Pressure as a means of fixing the maximum zone-centre phonon frequency without LO shift of ScSb (rock salt)

The question is at which pressure the maximum zone-centre phonon frequency without LO shift of ScSb (rock salt) comes to 238.09 cm⁻¹ to within 1.00 cm⁻¹. It is answered by calculations with PET-OMAD-S in UPET. Calculations can be carried out at the following settings only: 0, 1.5, 3 and 4.5 GPa.

Starting at 0 GPa, the calculation yields 213.62 cm⁻¹. Since the result at the extreme setting was already too low, the search continues on the one remaining side with 3 GPa, which gives 230.75 cm⁻¹. Drawing a straight line through the two latest results puts the target near 4.3 GPa, so the next run is at 4.5 GPa. It gives 238.19 cm⁻¹. The value is within the tolerance, which ends the search after three runs.

For reference, the complete set of runs is given below in the order of execution.

```
pressure (GPa)  max. phonon at Γ, no LO shift (cm⁻¹)
0                                             213.62
3                                             230.75
4.5                                           238.19
```